We searched 11 crystals of space group R3m for a crystal whose band gap equals 3.49 eV to within 0.10 eV, calculating one candidate at a time with HSE06@PBE in GPAW. Structural relaxation had been carried out beforehand with PBE+D3(BJ), and those structures were used without change. The following table gives the mean atomic mass of each candidate, which was available beforehand.

```
candidate    mean atomic mass (u)
SnPbAsP                     108.0
BaSiN2                       48.4
LiYPCl                       40.6
MoAsBr                       83.6
LiGaNCl                      31.5
AlBiO3                       56.8
GeSnP2                       63.3
InSbTeSe2                   104.4
Bi2Sb2Se3S3                  99.5
AuBiAsI                     151.9
GaInO2                       54.1
```

Earlier results for crystals of space group R3m had shown a tendency for those with a higher mean atomic mass to have a smaller band gap, and the search made use of this.

The first candidate was GeSnP2, for which the band gap came out as 0.78 eV.

The next candidate, LiGaNCl, was chosen for its lower mean atomic mass of 31.5 u, because the previous value was too low. It gave 3.65 eV.

According to a linear estimate, the target corresponded to a mean atomic mass of about 33.3 u. The next candidate was LiYPCl (40.6 u), which gave 2.68 eV.

The search ended without a match. From the results obtained and the rule that guided the search, the mean atomic mass of the wanted crystal was expected to lie between 31.5 u and 40.6 u, but none of the untried candidates fell in that range. The closest result was that of LiGaNCl, at 3.65 eV.